# Adjusting share of Ba replaced by Pb to reach a chosen lattice parameter a in BaZnO2 (P3_121)

The question is at which share of Ba replaced by Pb the lattice parameter a of BaZnO2 (P3_121) comes to 5.76 Å, within 0.01 Å. The runs use PBEsol in SIESTA. Runs are possible only at 0, 33.3, 66.7 and 100 %.

At 0 %, the first run gives 5.86 Å.

Run 1 was at an end of the available range. The value was too high. The search continues on the one remaining side. Setting 33.3 % gives 5.81 Å.

From the last two runs, a straight line puts the target at about 67 %. At 66.7 %, the closest setting, the run gives 5.77 Å.

This is close enough. The search stops.